For In2SbP (R3m), the task is to find the strain along [0001] under uniaxial stress at which the transverse strain equals 0.39 % to within 0.04 %. The runs below are PBEsol calculations done in GPAW 26.7.0. You may choose only among -1.5, -0.75, +0.75 and +1.5 %, since no other settings can be run.

A first calculation at +0.75 % yields -0.18 %.

To correct a value that is too low, we use the fact that a crystal that is stretched in one direction usually shrinks across it. This leads to -1.5 %, and the run gives 0.38 %.

This is within the tolerance, so the search ends after two runs.